This search aimed to find the biaxial strain in the (001) plane that brings the density of BaZr2PbO6 (Pmm2) to 7.208 g/cm³, within 0.010 g/cm³. All runs used PBEsol in VASP. Runs were only possible at -3, -2, -1 and 0 %.

A first run was made at 0 % and gave 7.103 g/cm³.

Because stretching a crystal usually lowers its density and the last result was too low, the next setting followed directly: -2 %. Its run gave 7.246 g/cm³.

A linear estimate from the last two runs gave about -1.5 %. At -1 %, the nearest available setting, the result was 7.183 g/cm³.

No setting met the target. -2 % and -1 % are neighbours among the available settings and their results bracket 7.208 g/cm³, but neither was within the tolerance. The closest was -1 %, with 7.183 g/cm³. A straight line between the two results reaches the target at about -1.4 %.